### Which of the single layers that contain chlorine meets a set electron affinity

Which of 14 single layers that contain chlorine has an electron affinity of 3.843 eV, within 0.100 eV? To answer this, r2SCAN calculations in the unnamed code were run for one candidate at a time. Each candidate's band gap, as obtained in earlier calculations, is given in the following table.

```
candidate,band gap (eV)
MgMnZn2Cl8,3.254
AlCl3,6.309
MgCdCl4,4.960
InCl3,4.583
AsTeCl,2.190
GaTeCl,2.723
AlClO,6.854
Cr2BrClO2,1.532
RbNbCl6,2.498
BiTeCl,2.171
NaNbCl6,2.622
GaCl3,4.548
PbCl2,3.481
VClO,0.238
```

Earlier data on single layers that contain chlorine linked a larger band gap with a smaller electron affinity in most cases. This relation, limited to single layers that contain chlorine, directed the search.

The search began with GaTeCl, which gave 4.161 eV. Since the value exceeded the target, PbCl2 was chosen for its larger band gap of 3.481 eV. Its result was 4.108 eV. Above target, so the search moved to a larger band gap: GaCl3 (4.548 eV) gave 3.781 eV. The match was found here, after three runs.